At which strain along [001] under uniaxial stress does the volume per atom of Ba2HfTiO6 (Amm2) come to 14.20 Å³, to within 0.02 Å³? This question is addressed through PBE calculations carried out in GPAW 26.7.0. Calculations can be carried out only at the following settings: -2.4, -1.2, 0, +1.2 and +2.4 %.

The initial run was made at 0 % and produced 14.32 Å³. Because stretching a crystal usually gives it more volume, a value that is too high indicates which side of the range to pursue. The run at -2.4 % was chosen on that basis and yields 14.11 Å³. A linear estimate from the last two results places the target at about -1.4 %. The run was made at -1.2 %, the closest setting available, and yielded 14.21 Å³. This lies within the tolerance of the target, and the search is concluded after three runs.